A search was made among 16 crystals that contain silicon for a density of 6.323 g/cm³, within 0.200 g/cm³, with each candidate calculated in turn using PBE+D3(BJ) in VASP. The mean atomic mass of each candidate was already known and is listed in the following table.

```
candidate     structure  mean atomic mass (u)
ZnIn6SiN8          P3m1                 55.90
ZrHfSi2O8          Amm2                 37.82
ZnSiCS              R3m                 34.38
SiSeS              Ima2                 46.37
SiAsCl             Ima2                 46.15
SiSnSe3S           P3m1                 69.29
SiO2             P3_221                 20.03
Ag2SiPbO4          Pmmm                 64.38
ZrSiTe           P4/nmm                 82.30
SiGeP2Cl2          Pmm2                 38.93
ZrSiGe2O8          Pmm2                 32.71
CaLi2SiO4         P-3m1                 18.25
SiO2             P3_121                 20.03
Zn4SiGe2SnN8         P1                 41.60
BaSi2            P6/mmm                 64.50
SiSnTe           P4/nmm                 91.46
```

The choice of candidates was guided by earlier results for crystals that contain silicon, in which the density was mostly higher where the mean atomic mass was higher. The first calculation, for Zn4SiGe2SnN8, yielded 5.875 g/cm³. The value lay below the target, so the search moved to a higher mean atomic mass. For SiAsCl, with 46.15 u, the calculation gave 2.868 g/cm³. For SiAsCl, the result moved in the wrong direction, so the mean atomic mass alone did not determine the outcome. As the value fell short of the target, the next candidate was SiSnTe, whose mean atomic mass was higher at 91.46 u. The result was 6.344 g/cm³. The value agreed with the target of 6.323 g/cm³, so this crystal was taken as the one sought.